# Finding the strain along [001] under uniaxial stress that gives TaNbC2 (C2/m) a chosen volume per atom

Here the strain along [001] under uniaxial stress serves as the setting to be tuned. The goal is a volume per atom of 11.297 Å³ for TaNbC2 (C2/m), within 0.009 Å³, as calculated with r2SCAN in VASP. The search is restricted to -1.6, -0.8, 0, +0.8 and +1.6 %, since runs are possible at these settings alone.

Starting at 0 %, the calculation returns 11.200 Å³. The value obtained so far was too low. It is known that stretching a crystal usually gives it more volume. The next run therefore used +0.8 %, on the side this points to. It gave 11.246 Å³. The last two runs suggest, by a linear estimate, a setting of about +1.69 %. The closest available one is +1.6 %. It gives 11.292 Å³. With this result, the target of 11.297 Å³ is met within the tolerance. The search is complete.